This brief seeks the pressure that brings the density of W4MoN5 (Cm) to 14.788 g/cm³ within 0.020 g/cm³, using revPBE in SIESTA. Calculations are restricted to 0, 4, 8 and 12 GPa, with no values in between.

Starting at 0 GPa gives 14.332 g/cm³. 8 GPa is chosen next because the value is too low and pressure raises the density. It gives 14.645 g/cm³. The straight line through the two most recent runs meets the target at about 11.7 GPa. At 12 GPa, the nearest setting, the result is 14.791 g/cm³. The result is close enough to the target, and no further runs are needed.